We want the biaxial strain in the (001) plane that brings the mean nearest-neighbour distance of BaSrZr2O6 (P4/mmm) to 2.271 Å, with a tolerance of 0.001 Å. To find it, we run calculations with PBEsol in VASP at several settings. For this exercise, a calculation can be done at 0, +1.2, +2.4 and +3.6 %, but not in between or beyond these values.

As a starting point we take 0 %, which gives 2.243 Å. With the result too low, we use a piece of physics: stretching a crystal usually moves its atoms apart. That puts the next setting at +1.2 %, and the calculation gives 2.253 Å. From the last two results, a straight line suggests about +3.4 %. So we try +3.6 %, the nearest available setting. The result is 2.271 Å. We are within the tolerance now, and the search stops.